Calculations with PBEsol in Quantum ESPRESSO serve to determine the shear strain between [110] and [001] at which Li2S (antifluorite) reaches a mean nearest-neighbour distance of 2.412 Å, within 0.002 Å. The accessible settings are limited to 0, +1.5, +3 and +4.5 %, and no intermediate values can be run.

Starting at 0 %, the result is 2.449 Å. With the first run at the end of the available range and its result too high, all remaining candidates lie on one side. +1.5 % is tried next and gives 2.436 Å. Using a straight line through the last two runs, the estimate is about +4.3 %. The nearest setting, +4.5 %, yields 2.412 Å. Here the result falls within the tolerance, which concludes the search.